Target: a band gap of 4.676 eV, within 0.100 eV, among 10 crystals of space group R3 that contain oxygen. Each candidate is calculated in turn with PBE in FLEUR. Structural relaxation preceded these calculations and was done with PBEsol. Known values of the mean atomic mass for the candidates:

<table>
<tr><th>candidate</th><th>mean atomic mass (u)</th></tr>
<tr><td>ScAl3O6</td><td>22.2</td></tr>
<tr><td>Li2HfMoO6</td><td>38.4</td></tr>
<tr><td>ZrTiZn2O6</td><td>36.6</td></tr>
<tr><td>LaY3O6</td><td>50.2</td></tr>
<tr><td>ScAl2GaO6</td><td>26.5</td></tr>
<tr><td>TiZnCdSnO6</td><td>44.0</td></tr>
<tr><td>LaYSc2O6</td><td>41.4</td></tr>
<tr><td>Mg2HfSiO6</td><td>35.1</td></tr>
<tr><td>Mg2Zn3CdO6</td><td>37.8</td></tr>
<tr><td>Y3AlO6</td><td>39.0</td></tr>
</table>

In crystals of space group R3 that contain oxygen, earlier results link a higher mean atomic mass mostly to a smaller band gap. This trend guides which candidate comes next. The first candidate is Mg2Zn3CdO6, with a band gap of 1.311 eV. To raise the result, ScAl3O6 is chosen for its lower mean atomic mass of 22.2 u. It gives 5.221 eV. A straight line through the last two results puts the target at a mean atomic mass of about 24.4 u. Of those left, ScAl2GaO6 comes nearest (26.5 u) and gives 4.755 eV. This crystal satisfies the target within tolerance and is the one sought.